# In-plane stress of Pt2SiGe (Pmma) as a function of biaxial strain in the (001) plane

We look for the biaxial strain in the (001) plane at which Pt2SiGe (Pmma) has an in-plane stress of 5.4 GPa. A deviation of up to 0.5 GPa is accepted. Each run is an r2SCAN calculation with VASP. Runs can be done at -2, -1, +1 and +2 % and nowhere else. Any answer has to come from one of these settings.

The search begins at -2 %, with a result of -5.6 GPa. The last result is too low. The relevant physics is that more stretching needs more tensile stress. -1 % lies on the side this suggests. Its result is -2.6 GPa. From a linear estimate, the target lies at about +1.7 %. We pick +2 %, the nearest available setting, and get 5.2 GPa. That is close enough to 5.4 GPa. We stop after three runs.